Calculations with PBEsol in VASP 6.6.1 are used to find the biaxial strain in the (0001) plane at which the volume per atom of Ti3Al (P6_3/mmc) comes to 15.725 Å³, within 0.030 Å³. The available runs cover -2.25, -1.5, -0.75 and 0 % and nothing in between.

We start at -2.25 % and obtain 15.560 Å³. So far the result is too low, and stretching a crystal usually gives it more volume. That points the search toward -0.75 %, where the value becomes 15.920 Å³. Drawing a straight line through the last two points puts the target near -1.56 %. The closest setting we can use is -1.5 %, and it yields 15.742 Å³. The value meets the target of 15.725 Å³ within the tolerance. The search is complete after three runs.

The following table collects each run described so far, from first to last.

| strain (%) | volume per atom (Å³) |
|---|---|
| -2.25 | 15.560 |
| -0.75 | 15.920 |
| -1.5 | 15.742 |